LiF (rock salt): setting the maximum zone-centre vibration frequency by adjusting the share of Li replaced by Na

The aim was a maximum zone-centre vibration frequency of 265.4 cm⁻¹ for LiF (rock salt), within 10.0 cm⁻¹, by adjusting the share of Li replaced by Na. All runs were PBEsol calculations in VASP 6.6.1. We can run at 0, 33.3, 66.7 and 100 %, but not at anything in between or beyond those.

To begin with I did a run at 0 % and got 464.2 cm⁻¹. The first run used a setting at one end of the range, and its result was too high. That leaves only the settings on one side, so I tried 66.7 % next, which gave 371.0 cm⁻¹. Still short of the target, though heading the right way, so I pushed on to 100 % and got 271.6 cm⁻¹. That falls within the tolerance, so no further runs were needed.